Using GLLB-SC in GPAW 26.7.0, we determine at which biaxial strain in the (001) plane the minimum direct gap of Al8Se5S3 (Pm) comes to 2.11 eV, within 0.01 eV. All structures were first relaxed with PBE+D3(BJ). Only then were the listed properties calculated, with a different method. Calculations are available only at the following settings: 0, +0.8, +1.6 and +2.4 %.

We begin at 0 %, where the calculation gives 2.23 eV.

The search began at one boundary of the settings, where the value proved too high. Moving to the only side left, it tries +1.6 % and finds 2.11 eV.

This is within the tolerance, so the search ends here.